To find a crystal among 11 crystals that contain strontium with a maximum zone-centre phonon frequency without LO shift of 395.9 cm⁻¹ to within 9.0 cm⁻¹, sequential PET-MAD-S 1.6 calculations were carried out in UPET 0.3.1. The volume per atom of each candidate, known from earlier calculations, is listed below.

```
candidate,volume per atom (Å³)
BaSrZr2O6 (P4/mmm),14.532
Sr2NCl (R-3m),23.203
BaSrBrN (R3m),26.917
SrLi2CdSb2 (Pmc2_1),26.437
SrIr2 (cubic Laves),19.089
Sr3PbF8 (C2/m),16.494
BaSrF4 (Pmn2_1),16.380
SrCdF4 (P4/nmm),14.487
SrLaBi (I4/mmm),36.303
Sr2Ag2BiAs (P-6m2),27.547
SrCaCu2P2 (P-3m1),19.465
```

Candidates were chosen according to earlier findings for crystals that contain strontium, in which a larger volume per atom mostly accompanied a lower maximum zone-centre phonon frequency without LO shift.

We began with BaSrZr2O6, which gave 752.2 cm⁻¹.

Since the value exceeded the target, the next candidate was chosen with a larger volume per atom. The calculation for BaSrBrN (26.917 Å³) yielded 356.0 cm⁻¹.

From a straight line through the two latest results, the target was expected near a volume per atom of 25.670 Å³. We therefore calculated SrLi2CdSb2, with 26.437 Å³, and obtained 333.3 cm⁻¹.

The result for SrLi2CdSb2 moved away from the target, contrary to the rule of thumb, so the volume per atom did not determine the outcome alone. The search continued. Since the value fell short of the target, the next candidate was chosen with a smaller volume per atom. The calculation for Sr2NCl (23.203 Å³) yielded 393.3 cm⁻¹.

The search among crystals ended here, as this candidate matched the target within the tolerance.